The aim was to find the share of Zn replaced by Mg at which the volume per atom of Zn2CdO3 (Cm) reached 13.70 Å³, within 0.01 Å³. This was done with MACE-MPA-0 calculations in MACE. Runs could be performed only at 0, 25, 50, 75 and 100 %.

A first run was made at 0 % and gave 13.78 Å³. Since the first run was at the limit of the range and gave too high a value, every remaining candidate lay on one side of it. The following run used 50 % and returned 13.70 Å³. This was within the tolerance, and the search ended there.